I sought the number of layers at which the ionisation energy of SnS2 (P6_3mc) reaches 7.09 eV within 0.01 eV, using r2SCAN+D3(BJ) calculations in VASP 6.6.1. Calculations can be carried out only at the following settings: 1, 2, 3 and 4 layers.

I started the search at 3 layers, which gave 7.05 eV.

The result is too low, but one point cannot show the direction of change, so I added a run at 2 layers. This gave 7.06 eV.

The value moved toward the target without reaching it. I therefore continued to 1 layer and obtained 7.09 eV.

This lies within the tolerance around the target of 7.09 eV, so I ended the search after three runs.

The runs discussed so far are summarised below, in the order in which I made them.

| layers | ionisation energy (eV) |
|---|---|
| 3 | 7.05 |
| 2 | 7.06 |
| 1 | 7.09 |